Determination of the biaxial strain in the (001) plane at which SiGe (zinc blende) attains a specified band gap

The task is to find the biaxial strain in the (001) plane at which SiGe (zinc blende) has a band gap of 0.36 eV, to within 0.01 eV. The answer is sought through PBE calculations in CP2K. Only the settings -2.25, -1.5, -0.75 and 0 % may be used for the runs.

The search begins at 0 %, which gives 0.61 eV. At the extreme setting used first, the value was too high. This leaves only the settings on one side to be tried. The run at −0.75 % gives 0.53 eV.

Drawing a straight line through the two latest results gives roughly −2.34 %. The run is made at −2.25 %, the nearest available, and returns 0.36 eV. The result meets the target within the tolerance, and the search stops here, after three runs.